### Screening of crystals that contain arsenic for a prescribed minimum direct gap

Which of 12 crystals that contain arsenic has a minimum direct gap of 0.4 eV, within 0.1 eV? Candidates are calculated one after another with PW91 in VASP. Relaxation of the crystal structures had been carried out with PBEsol in advance. The mean atomic mass, already known for each candidate, is listed below.

```json
[
  {"candidate": "CdAs", "structure": "Pbca", "mean atomic mass (u)": 93.7},
  {"candidate": "In3AsP2", "structure": "P3m1", "mean atomic mass (u)": 80.2},
  {"candidate": "Al6SbAs3P2", "structure": "P31m", "mean atomic mass (u)": 47.5},
  {"candidate": "Al2AsP", "structure": "R3m", "mean atomic mass (u)": 40.0},
  {"candidate": "FeAs4", "structure": "C2/c", "mean atomic mass (u)": 71.1},
  {"candidate": "Al3SbAs2", "structure": "P3m1", "mean atomic mass (u)": 58.8},
  {"candidate": "ScAlAsN", "structure": "P3m1", "mean atomic mass (u)": 40.2},
  {"candidate": "GaAlAs2", "structure": "Cm", "mean atomic mass (u)": 61.6},
  {"candidate": "TaAsO4", "structure": "Cmmm", "mean atomic mass (u)": 53.3},
  {"candidate": "CaMg2BiAs", "structure": "P3m1", "mean atomic mass (u)": 74.5},
  {"candidate": "YAlAsN", "structure": "P3m1", "mean atomic mass (u)": 51.2},
  {"candidate": "Al2Ga4AsP5", "structure": "Pmm2", "mean atomic mass (u)": 46.9}
]
```

Among crystals that contain arsenic, a higher mean atomic mass has mostly been found together with a smaller minimum direct gap in earlier calculations, and the search is guided accordingly.

A minimum direct gap of 1.1 eV is obtained for TaAsO4, the first candidate. The result is too high. FeAs4, whose mean atomic mass is higher at 71.1 u, follows and gives 0.3 eV. The crystal sought is thus identified after two runs.